### A search over biaxial strain in the (001) plane for a chosen strain normal to the plane of IrO2 (rutile)

To find the biaxial strain in the (001) plane at which IrO2 (rutile) had a strain normal to the plane of 1.8 %, within 0.2 %, a series of MACE-MPA-0 calculations was run in MACE. The calculations were restricted to the settings -2.4, -1.2, +1.2 and +2.4 %, and no other values were accessible.

Starting at +1.2 %, the first result was −1.0 %. Because a crystal that is stretched in a plane usually gets thinner across it, and the value obtained so far was too low, the appropriate next setting was −2.4 %. It gave 1.9 %. That value was close enough to 1.8 %, and no further runs were made. In total the search took two runs. According to an interpolation between the runs, exactly 1.8 % corresponded to about −2.28 %.